Which of 10 crystals that contain selenium had a band gap of 2.61 eV, within 0.09 eV? The band gap was calculated for one candidate at a time with LDA in Elk. Before these calculations, the crystal structures had been relaxed with HSE06. Before the search, the mean atomic mass was on hand for all candidates:

| candidate | structure | mean atomic mass (u) |
|---|---|---|
| Cu2Se | Pn-3m | 68.7 |
| InAgTeSe | I2_12_12_1 | 107.3 |
| CdSe | zinc blende | 95.7 |
| AlAgSe2 | I-42d | 73.2 |
| Mg2SeS | P-4m2 | 39.9 |
| MgSn2SeS2 | I4/mmm | 67.5 |
| Mg4TeSe3 | Pm-3m | 57.7 |
| MgSe | zinc blende | 51.6 |
| PbSe | rock salt | 143.1 |
| MgPb2SeS2 | I4/mmm | 97.0 |

The choice of candidates drew on a pattern seen earlier in crystals that contain selenium: where the mean atomic mass was higher, the band gap was mostly smaller.

The first candidate was AlAgSe2, with a band gap of 1.00 eV. Too low, and the search moved to a lower mean atomic mass, choosing Mg2SeS (39.9 u), which gave 2.60 eV. The match was close enough to 2.61 eV, and the search among the crystals ended with this one.